## Dependence of the strain normal to the plane of Zn2HgS3 (P3m1) on biaxial strain in the (0001) plane

The task is to locate the biaxial strain in the (0001) plane for which the strain normal to the plane of Zn2HgS3 (P3m1) equals 0.7 %, with a tolerance of 0.1 %. All runs use r2SCAN in VASP 6.6.1. Because the runs were restricted to -1, -0.5, +0.5 and +1 %, intermediate settings are not considered here.

The first run, at -0.5 %, gives 0.3 %. It is known that a crystal that is stretched in a plane usually gets thinner across it. With the current value too low, the search therefore continues at -1 %, where the result is 0.7 %. With this value inside the tolerance, no further runs are needed.